## Identifying a crystal with a given density among crystals of three elements

Among 10 crystals of three elements, we look for a density of 5.41 g/cm³, allowing a tolerance of 0.20 g/cm³. The density is computed with SevenNet-0+D3(BJ) in SevenNet, one candidate at a time.

The following table gives the mean atomic mass, which is known for all candidates.

```
candidate  structure  mean atomic mass (u)
BaCaS2          R-3m                    60
ZnCdO2          P3m1                    52
MgZrF6         Fm-3m                    29
WSeS            P3m1                    98
Zn4CdSe5       I-4m2                    77
AgNbO3         Fd-3m                    50
LaAlO3        I4/mcm                    43
Li3PSe4        I-42m                    46
ZrHfO4          Cmmm                    56
CaZnCl4         P2/m                    41
```

In crystals of three elements, as earlier results show, those with a higher mean atomic mass mostly also have a higher density. The search is directed accordingly.

1. We start with WSeS, which gives 8.71 g/cm³.
2. The result lies above the target. Moving to a lower mean atomic mass, we calculate BaCaS2 (mean atomic mass 60 u) and find 3.69 g/cm³.
3. A straight line through the last two results puts the target at a mean atomic mass of about 73 u. Of the crystals left, Zn4CdSe5 comes nearest, with 77 u, and gives 5.35 g/cm³.

This crystal is therefore the one that was sought, and the search ends after three runs.